The task is to determine the pressure that brings the volume per atom of GeBi2Te4 (R-3m) to 29.7 Å³ within 0.2 Å³. All runs use r2SCAN+rVV10 in the unnamed plane-wave code. The accessible settings are limited to 0, 2, 4 and 8 GPa.

Starting at 0 GPa, the calculation gives 32.5 Å³. Value so far: too high. Known behaviour: pressure lowers the volume per atom. Next setting: 2 GPa, result 30.9 Å³. From a straight line through the two latest results, the target falls at roughly 3.5 GPa. The closest available setting is 4 GPa. It yields 29.8 Å³. The target of 29.7 Å³ is met within tolerance, and the search stops here.